## Crystals that contain cobalt screened for a given maximum zone-centre phonon frequency without LO shift

This search went through 10 crystals that contain cobalt to find one with a maximum zone-centre phonon frequency without LO shift of 370 cm⁻¹, within 6 cm⁻¹, with the maximum zone-centre phonon frequency without LO shift obtained for each candidate in turn from MACE-MPA-0 calculations in MACE 0.3.16.

The mean atomic mass of each candidate was already known and is listed below.

```
candidate   structure  mean atomic mass (u)
TaCo8NiW2        Pmm2                 89.90
CoNiRu         P2_1/m                 72.90
Al3CoRhRu        Amm2                 57.31
Mn2GaCo4Sn       R-3m                 66.76
TiNbCo8W2         R3m                 81.66
ErCoCuB2        I-4m2                 62.27
Co3Bi2Te2        C2/m                121.42
CoNiSiGe         P2_1                 54.59
ScCo4Si         P-6m2                 51.46
NbGaCo2        P4/mmm                 70.12
```

Earlier results for crystals that contain cobalt showed that those with a higher mean atomic mass mostly had a lower maximum zone-centre phonon frequency without LO shift, and this guided the choice of candidates.

1. The search began with TaCo8NiW2. Its maximum zone-centre phonon frequency without LO shift was calculated as 257 cm⁻¹.
2. The value fell short of the target, so the search turned to a crystal with a lower mean atomic mass, Al3CoRhRu at 57.31 u. The result was 348 cm⁻¹.
3. The result was below the target, and we moved to a lower mean atomic mass with ScCo4Si (51.46 u), which gave 404 cm⁻¹.
4. The last two results, joined by a straight line, suggested a mean atomic mass of about 55.01 u. The next run was therefore for CoNiSiGe, at 54.59 u, and gave 364 cm⁻¹.

This was the crystal we had been looking for, and the search ended there.